# Determination of the strain along [11-20] under uniaxial stress required for a target volume per atom in Si4Ge (R3m)

For Si4Ge (R3m), the strain along [11-20] under uniaxial stress required to bring the volume per atom to 20.34 Å³, within 0.03 Å³, was established by a series of PBEsol calculations with Quantum ESPRESSO. Only the settings -1.5, 0, +1.5 and +3 % could be sampled in the calculations.

A first run at +3 % gave 20.84 Å³. The value obtained so far was too high. Since stretching a crystal usually gives it more volume, the search moved to +1.5 %, which gave 20.68 Å³. A straight line through the last two runs reaches the target at about −1.7 %. The nearest available setting, −1.5 %, gave 20.32 Å³. This result agrees with the target within the tolerance, so that no further runs were required.